The goal is a lattice parameter a of 4.3475 Å for LaAgSb2 (P4/nmm), within 0.0050 Å. The setting varied is the pressure. Calculations use PBEsol in Quantum ESPRESSO. Calculations are restricted to the settings 0, 2, 4 and 8 GPa.

The first run is at 4 GPa. It gives 4.3233 Å.

The current value is too low. It is known that pressure usually shortens the lattice parameters. The search therefore moves to 2 GPa, which gives 4.3487 Å.

The target of 4.3475 Å is reached within the tolerance. The search stops after two runs.